This record follows a search through 8 crystals that contain nitrogen for an effective electron mass of 0.47 mₑ, within 0.02 mₑ. Each candidate is calculated in turn with SCAN+rVV10, using VASP 6.6.1.

Earlier calculations provide the minimum direct gap for all candidates. They are collected here.

```
candidate         minimum direct gap (eV)
AlGaPN (Pmc2_1)                       0.6
Hf2CN4 (P-3m1)                        3.0
HfCdN2 (P3m1)                         1.4
GaN (wurtzite)                        2.2
GaBN2 (P-4m2)                         3.9
AlGaIn4N6 (P3m1)                      0.5
AlN (rock salt)                       6.6
ZnCN2 (R-3m)                          3.7
```

Among crystals that contain nitrogen, a larger minimum direct gap has mostly gone with a larger effective electron mass in earlier results. We use this to pick the next candidate. We start with GaN. Its effective electron mass is 0.18 mₑ. Since the value falls short of the target, GaBN2 was taken next because of its larger minimum direct gap of 3.9 eV. The result is 0.46 mₑ. This is the crystal we were looking for, and the search ends here.